## Control of the density of CaNiSi2O6 (C2/c) by the strain along [001] under uniaxial stress

For CaNiSi2O6 (C2/c), we search for the strain along [001] under uniaxial stress that gives a density of 3.644 g/cm³, within 0.004 g/cm³, using MACE-MPA-0 as implemented in MACE. We compute this quantity only at -2, -1, 0, +1 and +2 %.

Starting at 0 %, we obtain a value of 3.665 g/cm³. The value so far is too high. Since stretching a crystal usually lowers its density, the next run uses +2 %, which gives 3.622 g/cm³.

A straight line through the last two runs reaches the target at about +1.0 %. The nearest available setting, +1 %, gives 3.644 g/cm³. This result lies within the tolerance, and the search ends.